## The band gap of crystals that contain arsenic: locating a crystal with a wanted value

Among 11 crystals that contain arsenic, the one with a band gap of 0.57 eV is to be found, to within 0.05 eV. The candidates are calculated one at a time in GPAW 26.7.0 with revPBE. Before these calculations, the crystal structures had been relaxed with PBEsol.

The following table lists the mean atomic mass of each candidate, which is already known.

| candidate | structure | mean atomic mass (u) |
|---|---|---|
| MgCd2AsP | P3m1 | 71.00 |
| AlGa2InAs4 | Cm | 72.62 |
| In2AsP | F-43m | 83.88 |
| NbAsO4 | Pna2_1 | 38.64 |
| In6AsP5 | C222 | 76.56 |
| In12Bi2SbAs3P6 | P1 | 97.01 |
| Ga5Sb2AsP2 | Pm | 72.90 |
| AlGa5As3P3 | Pmm2 | 57.77 |
| GaFeAs2O6 | R3 | 37.14 |
| AlGa3As2P2 | Cm | 55.99 |
| Ga3As2P | Imm2 | 65.00 |

The choice of candidates can be guided by earlier results for crystals that contain arsenic. In those, the band gap was mostly smaller when the mean atomic mass was higher.

1. A value of 1.40 eV is obtained for AlGa5As3P3, the first candidate.
2. The value is too high. The next candidate is therefore In6AsP5, whose mean atomic mass of 76.56 u is higher, and 0.59 eV is found for it.

Since the result is close enough to the target, 0.57 eV, this crystal is taken as the answer.